A minimum direct gap to order: choosing from crystals of space group P-4m2

My aim was a crystal with a minimum direct gap of 3.1 eV, within 0.1 eV, chosen from 12 crystals of space group P-4m2. I calculated each candidate's minimum direct gap in turn with LDA in GPAW.

Earlier calculations already give the volume per atom of each candidate, and I have collected them in the table below.

\begin{tabular}{lr}
\hline
candidate & volume per atom (Å³) \\
\hline
HfTiO4 & 9.980 \\
Al2AsP & 21.196 \\
Be4Te3Se & 20.134 \\
CsNaMgSe2 & 30.534 \\
GaBAs2 & 17.499 \\
TaAlO4 & 9.482 \\
Zn2TeSe & 24.044 \\
Ga2SbP & 23.634 \\
B2SbAs & 15.235 \\
Al2SbP & 23.913 \\
Al3BSb4 & 25.432 \\
YNbO4 & 10.858 \\
\hline
\end{tabular}

Earlier results for crystals of space group P-4m2 show that those with a larger volume per atom mostly have a smaller minimum direct gap, and I used this to guide my choice. The search opens with Al2AsP, whose minimum direct gap turns out to be 1.3 eV. Falling short of the target, I turned to a crystal with a smaller volume per atom, TaAlO4 at 9.482 Å³. It gives 3.1 eV. So this is the crystal the search was meant to find.